## Finding the strain along [100] under uniaxial stress that gives LaSO (Cmce) the uniaxial stress we want

Which strain along [100] under uniaxial stress gives LaSO (Cmce) a uniaxial stress of −1.214 GPa, to within 0.100 GPa? We find out by calculating with MACE-MPA-0 in MACE. Here the calculations cover -1.5, -0.75, +0.75 and +1.5 % and no other settings.

At +1.5 %, our first calculation gives 1.371 GPa. Right now we are too high. Here the physics helps: more stretching needs more tensile stress. That points us to +0.75 %, which gives 0.658 GPa.

The linear estimate from the last two runs puts the target at about −1.22 %. So we go to −1.5 %, the nearest setting we have, which gives −1.269 GPa. We now hit −1.214 GPa within the tolerance, which finishes the search after three runs.